Which of 14 crystals of space group P-6m2 has a Young's modulus of 27.75 GPa, within 4.00 GPa? Candidates are calculated one by one with rVV10 in the unnamed code. Known from earlier calculations, the formation energy values of the candidates are as follows.

| candidate | formation energy (eV/atom) |
|---|---|
| WMo3S8 | −0.952 |
| WMoSe4 | −0.527 |
| NbSbSe4 | −0.323 |
| NbWMo2S8 | −0.990 |
| NbRuS4 | −0.722 |
| NbWSe4 | −0.617 |
| TaWTe4 | −0.099 |
| HfMoS4 | −1.149 |
| GaBP2 | 0.431 |
| AlN | −1.091 |
| Ti3WTe8 | −0.387 |
| GaTlSeS | −0.353 |
| W3MoO8 | −2.017 |
| NbMoS4 | −1.053 |

Among crystals of space group P-6m2, those with a higher formation energy mostly have a lower Young's modulus, according to earlier results. The choice follows that.

The first candidate is GaTlSeS. Its Young's modulus comes out as 35.76 GPa.

The last result is above the target, so the search moves to a higher formation energy. NbSbSe4, with −0.323 eV/atom, gives 25.70 GPa.

The search ends here, after two runs. This crystal is the one sought.